For Zr3HfO8 (Amm2), we look for the biaxial strain in the (010) plane that gives a mean nearest-neighbour distance of 2.0642 Å, to within 0.0007 Å. Each run is a PBEsol calculation in VASP 6.6.1. We can carry out runs at -1.5, 0, +1.5 and +3 % and at no other settings.

The search opens with a run at 0 %, which gives 2.0707 Å.

This is too high, and a single run does not tell us which way to go. A second run at +3 % gives 2.0565 Å.

The last two points, joined by a straight line, reach the target at about +1.4 %. At +1.5 %, the nearest setting, the result is 2.0639 Å.

The run at +1.5 %, with 2.0639 Å, meets the target, and we stop after three runs.